Matching a set elastic constant C44 within crystals of space group Pm-3m

We look among 11 crystals of space group Pm-3m for one whose elastic constant C44 is 17 GPa, to within 3 GPa. Each candidate is calculated separately with PET-OMat-S in UPET 0.3.1.

Here is the mean nearest-neighbour distance of each candidate, known from earlier calculations:

| candidate | mean nearest-neighbour distance (Å) |
|---|---|
| Zr3HfC4 | 2.3466 |
| Sc3TlC | 2.4666 |
| Mg3ZnSe4 | 2.7402 |
| Sc3AlGe | 2.7212 |
| GaCd3C | 2.5307 |
| Ca3AsBr3 | 2.9820 |
| Ca3GeP | 2.9194 |
| Sc3AlSi | 2.6949 |
| SrCd3O4 | 2.4472 |
| Sc3SnN | 2.4170 |
| Sc3AlC | 2.4425 |

The choice is guided by earlier results for crystals of space group Pm-3m, in which a larger mean nearest-neighbour distance mostly meant a lower elastic constant C44. We start with SrCd3O4, which gives 49 GPa. The result is above the target, so we move to a larger mean nearest-neighbour distance. Sc3AlSi has 2.6949 Å and gives 23 GPa. Join the last two results with a straight line and the target falls at a mean nearest-neighbour distance near 2.7521 Å. We take Mg3ZnSe4, with 2.7402 Å, and get 39 GPa. The rule of thumb fails for Mg3ZnSe4: its result moves away from the target. The mean nearest-neighbour distance is not the whole story, and we keep going. Since that is too high, we pick a crystal with a larger mean nearest-neighbour distance, namely Ca3GeP at 2.9194 Å. It gives 16 GPa. That settles it. This crystal is the one looked for.